We seek the pressure that brings the density of Ba2ZrTaO6 (P4/mmm) to 7.565 g/cm³. The tolerance is 0.010 g/cm³. Calculations use r2SCAN in VASP. Calculations are available only at 0, 2.5, 5 and 7.5 GPa.

We start at 0 GPa. This gives 7.460 g/cm³.

The value so far is too low. Since pressure raises the density, the next run uses 2.5 GPa. It gives 7.564 g/cm³. The tolerance is met, and the search ends here.